Screening crystals that contain indium for a chosen longitudinal speed of sound

Question: which of the 9 crystals that contain indium has a longitudinal speed of sound of 7.84 km/s, within 0.10 km/s? I calculate the longitudinal speed of sound with SevenNet-0 in SevenNet, one candidate at a time. The candidates with their known mean atomic mass:

| candidate | structure | mean atomic mass (u) |
|---|---|---|
| Sc3InN4 | P4/mmm | 38.2 |
| Ba2NbInO6 | Amm2 | 57.8 |
| InAuTeSe | R3m | 129.6 |
| AlGa9In2N12 | Cm | 43.8 |
| InCu2BTe4 | I-4 | 95.4 |
| In4Sb2AsP | Pc | 101.1 |
| InCu3O2 | Pmma | 56.2 |
| ScInN2 | P4/nmm | 46.9 |
| SrCa3In2Pd4 | P1 | 86.3 |

Among crystals that contain indium, a higher mean atomic mass has mostly gone with a lower longitudinal speed of sound in earlier results, so I let the mean atomic mass guide my choice. For In4Sb2AsP, the first candidate, the longitudinal speed of sound is 3.23 km/s. That is below the target. I move to a lower mean atomic mass and take AlGa9In2N12 (43.8 u), which gives 6.86 km/s. Since the value is too low, I pick Sc3InN4, whose mean atomic mass is lower at 38.2 u. Result: 7.91 km/s. It matches 7.84 km/s within the tolerance, so this is the crystal I wanted.